The question here is at which shear strain between [100] and [010] the mean nearest-neighbour distance of FeAsS (P2_1/c) reaches 2.2219 Å, within 0.0010 Å. Calculations with PET-MAD-S 1.6 in UPET 0.3.1 answer it. One thing to be aware of is that the setting cannot be varied freely. Runs are possible at 0, +2.25, +4.5 and +6.75 % and at no other values.

At 0 %, the starting point, the result is 2.2431 Å.

Starting at an extreme setting has a useful consequence here: the value was too high, so every remaining candidate lies on the same side. The next run used +2.25 % and returned 2.2381 Å.

Moving in the same direction was correct but did not go far enough. At +4.5 %, further along, the value is 2.2308 Å.

From the last two runs, a linear estimate gives about +7.2 %. Taking the nearest available setting, +6.75 %, the result is 2.2214 Å.

This is close enough to the target of 2.2219 Å, and the search ends after four runs.